Identifying, among crystals that contain nitrogen, a crystal with the required density

Calculations with the unnamed code, using HSE06, are performed candidate by candidate in order to find which of 12 crystals that contain nitrogen has a density of 13.738 g/cm³, within 0.300 g/cm³. The table below gives the mean atomic mass of each candidate, which is known in advance.

```
candidate          mean atomic mass (u)
Nb4CN3 (Fmm2)                     53.21
ZnWN2 (P6_3/mmc)                  69.31
LaSc3InN5 (Imm2)                  45.86
TiVCN (R3m)                       31.21
TiMoN (Imma)                      52.61
Y3N2 (R-3m)                       58.95
SbNO (I2_12_12_1)                 50.59
NbN (WC type)                     53.46
Zr3TiNb2N6 (C2/m)                 49.28
WMoN (Imma)                       97.93
VMoN2 (P312)                      43.73
Ta2CrRuN2 (P4mm)                  90.50
```

Among crystals that contain nitrogen, a higher mean atomic mass has generally gone together with a higher density in earlier results. The search makes use of this.

First in line is TiMoN, with a calculated density of 7.430 g/cm³. The value lies below the target, and Ta2CrRuN2, whose mean atomic mass of 90.50 u is higher, is tried next. The result is 13.247 g/cm³. Of the candidates not yet calculated, WMoN, with a mean atomic mass of 97.93 u, lies nearest to the linear estimate of 93.70 u. It gives 13.607 g/cm³. At 13.607 g/cm³, the result for WMoN meets the target, and the search is complete after three runs.